For TiRu (CsCl type), we search for the share of Ti replaced by Si that brings the bulk modulus to 225.2 GPa, within 2.0 GPa. Each run uses PET-OMAD-S in UPET. Only the settings 0, 25, 50, 75 and 100 % are available for a run, and the search stays within them.

A first run at 50 % returns 242.7 GPa. The value is too high, but one run cannot tell us the direction. So we try 75 % and obtain 249.2 GPa. We reverse direction, because the last step increased the distance to the target. At 0 % we get 206.1 GPa. A straight line through the last two runs reaches the target at about 33 %. The nearest available setting is 25 %, and it gives 225.4 GPa. That is close enough to the target of 225.2 GPa, and the search ends here.